**Share of As replaced by P as a control on the band gap of AlAsO4 (I-4)**

Using PBE in VASP 6.6.1, we look for the share of As replaced by P that brings the band gap of AlAsO4 (I-4) to 4.97 eV, within 0.07 eV. Before these calculations, we relax the crystal structures with PBEsol. Here the calculation accepts only a few settings, namely 0, 25, 50, 75 and 100 %.

We start with 100 % and obtain 5.73 eV. Our first choice is the setting at one end of the range, and the result is too high. Only one side is left to search. We continue with 75 %, which gives 5.00 eV. This result meets the target within the tolerance, and the search ends.